**Finding a target formation energy among crystals of space group Fmm2 that contain silicon**

This entry searches 9 crystals of space group Fmm2 that contain silicon for a formation energy of -0.42 eV/atom, within 0.02 eV/atom. Each candidate is calculated in turn with PBE in the unnamed plane-wave code.

Earlier calculations provide these values of the volume per atom:

| candidate | volume per atom (Å³) |
|---|---|
| AlCo2Ni2Si7 | 13.229 |
| V4Co2Ni2Si3Ge | 13.661 |
| Co2Ni2Si7Sn | 13.983 |
| Co2Ni2Si7Ge | 13.338 |
| V4Co2Ni2SiGe3 | 14.040 |
| VWMoSi6 | 13.393 |
| NiIr3Si2Ge2 | 14.094 |
| Si4Ge3Sn | 23.294 |
| Si4GeSn3 | 26.161 |

Among crystals of space group Fmm2 that contain silicon, those with a larger volume per atom mostly have a higher formation energy. The search uses this as a guide.

NiIr3Si2Ge2 is calculated first. It gives -0.31 eV/atom. Too high. AlCo2Ni2Si7 is chosen next for its smaller volume per atom of 13.229 Å³. The result is -0.46 eV/atom. By a straight line through the last two results, the target lies at a volume per atom of about 13.460 Å³. Among those not yet calculated, VWMoSi6 is closest, with 13.393 Å³. Its result is -0.42 eV/atom. This is within tolerance. The search ends with VWMoSi6, at -0.42 eV/atom, after three runs.